# Finding the pressure that gives TaNbC2 (P-6m2) a wanted lattice parameter a

We look for the pressure that brings the lattice parameter a of TaNbC2 (P-6m2) to 3.66 Å, allowing a deviation of 0.01 Å. The runs are PBE calculations carried out in VASP 6.6.1. Here the available settings are 0, 5, 10 and 20 GPa, and results exist for no others.

Starting at 0 GPa, the result is 3.71 Å.

We know that pressure usually shortens the lattice parameters. With the value so far too high, this tells us to continue with 10 GPa, and that run yields 3.66 Å. With this result inside the tolerance, the search is finished.